The question is at which pressure the density of HgTe (zinc blende) comes to 9.0 g/cm³ to within 0.1 g/cm³. It is answered by calculations with PBEsol in Quantum ESPRESSO 7.5. No setting other than 0, 2, 4 and 8 GPa can be used in the runs.

Run 1, at 0 GPa, gives 7.8 g/cm³. The current result is too low. It is known that pressure raises the density, so the search moves to 2 GPa, where the value is 8.2 g/cm³. Right direction, insufficient step. Next run at 4 GPa: 8.5 g/cm³. Drawing a straight line through the two latest results puts the target near 7.3 GPa, so the next run is at 8 GPa. It gives 9.0 g/cm³. The value is within the tolerance, which ends the search after four runs.